**Finding the right share of Ge replaced by Ti for a target density in GeO2 (P3_121)**

At which share of Ge replaced by Ti does the density of GeO2 (P3_121) come to 2.201 g/cm³, within 0.100 g/cm³? I tried to answer this with PBEsol calculations in Quantum ESPRESSO 7.5. I could only run the calculations at 0, 33.3, 66.7 and 100 %, so the answer has to come from those settings.

I began with 33.3 %, which gives 3.501 g/cm³. Too high, but a single run does not show which way the value moves. A second run at 0 % gives 4.249 g/cm³.

Drawing a straight line through the last two results, I expect the target near 91 %. I ran the closest available setting, 100 %, and got 2.250 g/cm³. That result lies within the tolerance, so three runs were all it took.